**Crystals of space group P-6m2 that contain silver: selection by Debye temperature**

Among 12 crystals of space group P-6m2 that contain silver, one with a Debye temperature of 153.97 K (tolerance 8.00 K) is sought. Candidates are calculated one by one using PET-OMat-S in UPET 0.3.1. The mean nearest-neighbour distance of each candidate is known from earlier calculations and is listed below.

| candidate | mean nearest-neighbour distance (Å) |
|---|---|
| LiLaAg | 2.97 |
| Co6NiAg | 2.48 |
| Ag4Pt3Ir | 2.78 |
| Co2CuAg | 2.56 |
| AgSn3 | 3.10 |
| LaZnAg | 2.93 |
| CoCuAg2 | 2.75 |
| Ag4PtIr3 | 2.76 |
| Co3Ag | 2.48 |
| NiAg3 | 2.73 |
| Al2CuAg | 2.64 |
| NdFeAgSi3 | 2.58 |

Guiding rule, from earlier results for crystals of space group P-6m2 that contain silver: the mean nearest-neighbour distance and the Debye temperature mostly move in opposite directions, so a larger mean nearest-neighbour distance points to a lower Debye temperature.

The first candidate is NiAg3. Its Debye temperature comes out as 243.87 K. The result is too high. LaZnAg, with a larger mean nearest-neighbour distance (2.93 Å), follows and gives 177.34 K. A straight line through the last two results puts the target at a mean nearest-neighbour distance of about 3.00 Å. Of the remaining candidates, LiLaAg (2.97 Å) is nearest. It gives 151.89 K. The value agrees with 153.97 K within tolerance, which identifies this crystal as the one being searched for.